The question in this section is which of 11 crystals that contain magnesium has a minimum direct gap of 2.56 eV, to within 0.10 eV. The minimum direct gap was calculated one candidate at a time with PBE in CP2K.

Earlier calculations give the formation energy for every candidate, as shown in the following table.

| candidate | structure | formation energy (eV/atom) |
|---|---|---|
| Mg2ZrSiO6 | R3 | −2.82 |
| MgZn5S6 | Pmm2 | −0.93 |
| BaSr2MgSn2O8 | P-3m1 | −2.13 |
| BaSr2MgSi2O8 | P-3m1 | −2.96 |
| MgSnC2N4 | C2/m | −0.20 |
| MgZn4S5 | R3m | −0.92 |
| Mg3Te2S | I-4m2 | −0.97 |
| Ba2MgTe3 | P-6 | −1.13 |
| CaMg2CdS4 | Cm | −1.30 |
| Mg3P2 | P-3m1 | −0.58 |
| MgMoPb2O6 | I4/m | −1.80 |

Previous results indicate that, for crystals that contain magnesium, those with a higher formation energy tend to have a smaller minimum direct gap. I used this to select the candidates.

1. First, Ba2MgTe3 was calculated, and the result is 1.14 eV.
2. Since the result is too low, I moved to MgMoPb2O6, whose formation energy is lower at −1.80 eV/atom, and this gives 1.98 eV.
3. Based on a straight line through the last two results, the formation energy needed is about −2.26 eV/atom. The closest remaining candidate is BaSr2MgSn2O8 (−2.13 eV/atom), giving 2.14 eV.
4. As this is too low, a crystal with a lower formation energy was needed, and Mg2ZrSiO6, at −2.82 eV/atom, gives 4.65 eV.

The closest result obtained was 2.14 eV, for BaSr2MgSn2O8. According to the trend in the results and the guiding rule, a formation energy between −2.82 eV/atom and −2.13 eV/atom would be needed, but no candidate left to try had a value in that range, and so the search was brought to an end at this point.